Which of 8 crystals of space group I-4m2 has a band gap of 3.092 eV, within 0.100 eV? We calculate the band gap one candidate at a time with r2SCAN in the unnamed code.

We already know the mean atomic mass of all candidates, as the following table shows.

\begin{tabular}{lr}
\hline
candidate & mean atomic mass (u) \\
\hline
Ca2CrWO8 & 37.0 \\
GaIn2N3 & 56.9 \\
Ti2SiGeO8 & 27.0 \\
Mg2Zn2CdTe5 & 93.0 \\
TiMoC & 51.9 \\
SrZnCuGe2 & 72.4 \\
InSn & 116.8 \\
GeSb2S4 & 63.5 \\
\hline
\end{tabular}

The choice follows a trend from earlier results for crystals of space group I-4m2: where the mean atomic mass is higher, the band gap is mostly smaller. The search begins with InSn. Its band gap is 0.000 eV. We are below the target and move to a lower mean atomic mass: TiMoC, at 51.9 u, yields 0.000 eV. Too low. We therefore turn to Ti2SiGeO8, whose mean atomic mass is lower at 27.0 u, and obtain 3.096 eV. The result identifies this crystal as the one sought, which completes the search.